**Finding the biaxial strain in the (110) plane at which Mn2AlCo (F-43m) reaches a target volume per atom**

Calculations with r2SCAN in VASP 6.6.1 are used to find the biaxial strain in the (110) plane at which the volume per atom of Mn2AlCo (F-43m) equals 12.86 Å³ within 0.03 Å³. Only the settings -1.5, -0.75, 0, +0.75 and +1.5 % are available for calculation, and no values in between can be run.

First, +0.75 %: the run gives 13.00 Å³. It is known that stretching a crystal usually gives it more volume. Because the current value is too high, the next run used 0 % and obtained 12.88 Å³. This is within the tolerance. The search is complete after two runs.